I search for the strain along [1-100] under uniaxial stress at which the mean nearest-neighbour distance of TaSiC2 (R3m) comes to 1.9560 Å, accepting a deviation of 0.0008 Å. Each run is a PET-OMAD-S calculation in UPET. Only the following settings can be computed: -2.4, -1.6, -0.8 and 0 %.

Starting at 0 %, I get 1.9582 Å.

With the value too high, I use the fact that stretching a crystal usually moves its atoms apart and pick −0.8 % next. This gives 1.9542 Å.

Since −0.8 % and 0 % are adjacent settings whose results straddle the target of 1.9560 Å, and both fall outside the tolerance, no setting succeeds. I report −0.8 % as the closest, with 1.9542 Å, and an interpolated estimate of about −0.44 %.